For MgO (rock salt), we look for the strain along [110] under uniaxial stress that gives a maximum zone-centre phonon frequency without LO shift of 429.3 cm⁻¹, accepting a deviation of 2.0 cm⁻¹. The runs are done with SIESTA at the vdW-DF-C09 level. Each run must use one of the settings 0, +1.2, +2.4 and +3.6 %. Other settings are not available.

The first run, at +1.2 %, gives 411.5 cm⁻¹.

The value is below the target. A single run does not show the direction, so we try +2.4 % next and obtain 421.7 cm⁻¹.

Drawing a straight line through the last two results, we expect the target near +3.3 %. The closest setting we can use is +3.6 %. It gives 428.9 cm⁻¹.

This lies within the tolerance around the target of 429.3 cm⁻¹, so the search ends after three runs.